The aim here is to find the biaxial strain in the (001) plane at which SrCa2F6 (I4/mmm) attains a mean nearest-neighbour distance of 2.4354 Å, to within 0.0020 Å. The answer comes from calculations with PBE, run in VASP. Calculations are available only at the following settings: -2, -1, 0, +1 and +2 %.

The search begins at 0 %, where the result is 2.4222 Å.

It is well established that stretching a crystal usually moves its atoms apart. As the current result was too low, the setting +2 % was the sensible next choice, and it returned 2.4475 Å.

A straight line through the previous two results meets the target at approximately +1.0 %. Running at the nearest available setting, +1 %, gives 2.4347 Å.

With this result inside the tolerance, the search is complete after three runs.